Here 10 crystals that contain selenium are searched for a net spin moment per atom of 0.16 μB, within 0.04 μB. AM05 runs in Quantum ESPRESSO 7.5 take them one after another. Geometries were taken from PBEsol relaxations done before these calculations. Below, the density of states near the Fermi level of each candidate, taken from earlier calculations.

| candidate | DOS within 0.2 eV of the Fermi level (states/eV per atom) |
|---|---|
| Ba2MnCu2Se2O2 (I4/mmm) | 0.355 |
| V3Sb2Se3 (P-62m) | 0.831 |
| La2ScFeSe6 (Fm-3m) | 0.546 |
| V2TeSe (P-6m2) | 0.791 |
| Ba2CoCu2Se2O2 (I4/mmm) | 0.421 |
| MnCoTeSe (P3m1) | 0.845 |
| FeHSe2 (Cmcm) | 0.728 |
| Mn4Te3Se (P-6m2) | 0.879 |
| Ba2NiCu2Se2O2 (I4/mmm) | 0.531 |
| Fe4Te3Se (P-6m2) | 0.972 |

Among crystals that contain selenium, those with a higher density of states near the Fermi level mostly have a larger net spin moment per atom, according to earlier results. The choice follows that.

The first candidate is La2ScFeSe6. Its net spin moment per atom comes out as 0.09 μB. Too low. A crystal with a higher density of states near the Fermi level comes next: FeHSe2, at 0.728 states/eV per atom. It gives 0.16 μB. That matches 0.16 μB within the tolerance, so this is the crystal.